### Adjusting pressure to reach a target effective hole mass in ZnPbSe2 (P3m1)

This search finds the pressure that brings the effective hole mass of ZnPbSe2 (P3m1) to 0.441 mₑ, with a tolerance of 0.004 mₑ. All runs were done with PBE in GPAW. Only the settings 0, 1, 2 and 4 GPa can be used here, so any value in between has to be judged from these runs.

We start at 0 GPa. This gives 0.489 mₑ. Starting from an extreme setting, the first result was too high. Settings on that side are exhausted by definition, so we move inward to 2 GPa. The result there is 0.441 mₑ. This falls inside the tolerance, so no further runs are needed. In total the search took two runs.